Which of the crystals of four elements reaches a target volume per atom

The question is which of 13 crystals of four elements has a volume per atom of 11.015 Å³, to within 0.200 Å³. We answer it with SevenNet-0 calculations in SevenNet, one candidate at a time. The following table gives the mean atomic mass of each candidate, available before the search.

| candidate | structure | mean atomic mass (u) |
|---|---|---|
| Ba3ZrTi2O9 | Pmm2 | 49.5 |
| PdPtSiGe | P2_1/m | 100.6 |
| Zr3Hf2AlN6 | C2 | 61.8 |
| TaVIr2O8 | Cmm2 | 62.0 |
| La4Sn3PbO4 | I4mm | 98.6 |
| HfTi2Pb3O9 | P4mm | 69.3 |
| Mg3CdH6F2 | Amm2 | 19.1 |
| Zr2NbSiO8 | I-4 | 36.0 |
| CoNiPtSi6 | P3m1 | 53.5 |
| LuAg2RuO4 | C2/m | 69.5 |
| ScAlBi2O6 | P-6m2 | 58.6 |
| YInCd2O5 | P6_3/mmc | 56.5 |
| La3TiAl2O9 | Cmmm | 44.2 |

In earlier results for crystals of four elements, the volume per atom is mostly larger where the mean atomic mass is higher. This guides which candidate we examine next.

1. The first candidate, La3TiAl2O9, gives 11.548 Å³.
2. This is too high, so we turn to a crystal with a lower mean atomic mass: Zr2NbSiO8, with 36.0 u, gives 11.014 Å³.

This crystal meets the requirement, and no further candidates need checking.